Setting the transverse speed of sound of NbN (I4_1md) by adjusting the share of Nb replaced by Ta

At which share of Nb replaced by Ta does the transverse speed of sound of NbN (I4_1md) reach 5.346 km/s, within 0.060 km/s? Calculations with PBE in the unnamed code answer this. Calculations can only be carried out at the following settings: 0, 25, 50, 75 and 100 %.

At 50 %, the first calculation gives 4.598 km/s.

The value lies below the target, but from one run we cannot tell which way to move. A run at 0 % gives 5.349 km/s. This is within the tolerance of the target, so the search ends here.